# Search among crystals of space group Amm2 that contain oxygen for a target transverse speed of sound

Calculations with MACE-MPA-0 in MACE 0.3.16 are run on 13 crystals of space group Amm2 that contain oxygen, one after the other, until one has a transverse speed of sound of 2.7 km/s within 0.1 km/s.

For each candidate, the mean atomic mass is known in advance. The values are:

| candidate | mean atomic mass (u) |
|---|---|
| ScNbPb2O6 | 64.83 |
| Li8SiSnO8 | 18.35 |
| ScTaGe2O6 | 46.72 |
| Mg2ZnCuO4 | 30.19 |
| ScTaSn2O6 | 55.93 |
| Ba2TiRuO6 | 51.96 |
| KScSn2O6 | 41.75 |
| ZnCdSi4O10 | 28.13 |
| HfTiPb2O6 | 73.68 |
| ScTaPb2O6 | 73.63 |
| Ba2TiPbO6 | 62.57 |
| BaSrZr2O6 | 50.34 |
| SnPbBi2Cl2O4 | 87.88 |

Earlier data on crystals of space group Amm2 that contain oxygen show a trend. A higher mean atomic mass mostly comes with a lower transverse speed of sound. We start with KScSn2O6, which gives 3.5 km/s. Too high. Next is Ba2TiPbO6, whose mean atomic mass is higher at 62.57 u. The result is 2.7 km/s. This meets the target of 2.7 km/s. The search ends here.